Which biaxial strain in its plane gives PtSeS (single layer) a band gap of 1.221 eV, within 0.009 eV? Runs with GFN1-xTB in tblite 0.8.0 are carried out until this is settled. Runs are available at 0, +1.2, +2.4 and +4.8 % and at no other settings.

We begin at 0 % and obtain 1.246 eV. An initial value above the target, obtained at the limit of the range, left settings on only one side to try. Next was +2.4 %: 1.138 eV. Between 0 % and +2.4 % the value passes the target. The setting +1.2 % in this interval is tried next and yields 1.200 eV. The search ends without a setting that meets the tolerance. Between the neighbouring settings 0 % and +1.2 % the result passes the target of 1.221 eV, yet both results lie outside the tolerance. The best available is +1.2 %, which gives 1.200 eV, and a straight-line estimate puts the target at about +0.7 %.